For MoTe2 (P6_3/mmc), the biaxial strain in the (0001) plane is varied until the mean nearest-neighbour distance comes within 0.0020 Å of 2.7494 Å. All runs use rev-vdW-DF2 in Quantum ESPRESSO. The choice of setting is limited to -3, -1.5, 0, +1.5 and +3 %.

The search starts at -3 %. The result there is 2.7219 Å. The value so far is too low. It is known that stretching a crystal usually moves its atoms apart. The next setting is therefore -1.5 %. It gives 2.7298 Å. The direction was right, the distance too short. A run at 0 % gives 2.7388 Å. A straight line through the last two runs reaches the target at about +1.8 %. The nearest available setting is +1.5 %. It gives 2.7489 Å. The search ends here, after four runs. The result is within the tolerance.